The search covers 8 crystals that contain nitrogen, with the goal of a density of states near the Fermi level of 0.53 states/eV per atom within 0.01 states/eV per atom. One candidate at a time is calculated with r2SCAN+D3(BJ), run in GPAW. The table below gives the mean nearest-neighbour distance of each candidate, taken from earlier calculations.

```
candidate   structure  mean nearest-neighbour distance (Å)
Sr2N             R-3m                                2.597
AgSe2N           Imm2                                1.891
ZnSiN2          P-6m2                                1.801
Mo2N             R-3m                                2.138
BN            WC type                                1.803
Ca2N             R-3m                                2.417
Ba2N             R-3m                                2.759
Al2In2SbN3       P3m1                                2.073
```

In earlier results for crystals that contain nitrogen, candidates with a larger mean nearest-neighbour distance have mostly had a higher density of states near the Fermi level. This is used here to narrow the choice.

1. We begin with ZnSiN2, for which the calculation gives 0.25 states/eV per atom.
2. Since the last result is too low, Ca2N is chosen next for its larger mean nearest-neighbour distance of 2.417 Å. The calculation gives 0.27 states/eV per atom.
3. The value is below the target. The next candidate therefore has a larger mean nearest-neighbour distance: Ba2N, at 2.759 Å, gives 0.52 states/eV per atom.

This is the crystal the search was looking for, so no further candidates need to be checked.